# Ta2NbN3 (R32): the biaxial strain in the (10-10) plane for a given mean nearest-neighbour distance

The question is which biaxial strain in the (10-10) plane brings the mean nearest-neighbour distance of Ta2NbN3 (R32) to 2.194 Å within 0.002 Å. It is answered by runs with r2SCAN in the unnamed code. Runs are possible only at -1.6, -0.8, 0, +0.8 and +1.6 %.

The first run, at 0 %, gives 2.220 Å.

So far the value is too high. It is known that stretching a crystal usually moves its atoms apart. This points to -1.6 % as the next setting. The result is 2.193 Å.

With 2.193 Å at -1.6 %, the target of 2.194 Å is met.

An exact value of 2.194 Å would lie at about -1.541 %, by interpolation between the runs.